Calculations with PET-OMat-S, run in UPET 0.3.1, are used here to find which of 12 crystals of space group P6/mmm has a Young's modulus of 175 GPa, within a tolerance of 9 GPa, testing one candidate at a time. Earlier calculations already provide the formation energy of each candidate, as listed below.

```
candidate,formation energy (eV/atom)
DyLuIr6B4,-0.687
Ni6MoSi6,-0.450
CaMnCo10,0.183
ThNi5,-0.407
Mg2ReB6,-0.078
Co6MoSi6,-0.461
La2Pt3Ru3B4,-0.507
ZrB2,-0.995
MgCo6Si6,-0.447
ScFe3B2,-0.426
CaAg3Pt2,-0.311
CaHfCu10,-0.058
```

Earlier results for crystals of space group P6/mmm show that those with a higher formation energy mostly have a lower Young's modulus. This trend guides the choice among the candidates.

1. Starting with DyLuIr6B4, we find a Young's modulus of 305 GPa.
2. To bring the value down toward the target, we take CaAg3Pt2, with a higher formation energy of −0.311 eV/atom. Its result is 108 GPa.
3. A straight line through the last two results puts the target at a formation energy of about −0.439 eV/atom. Of the candidates left, MgCo6Si6 comes nearest (−0.447 eV/atom), and it gives 266 GPa.
4. Joining the last two results with a straight line points to a formation energy near −0.369 eV/atom. The closest remaining candidate is ThNi5, at −0.407 eV/atom, which yields 180 GPa.

With this, the target of 175 GPa is met within the tolerance, and the search among the crystals is over.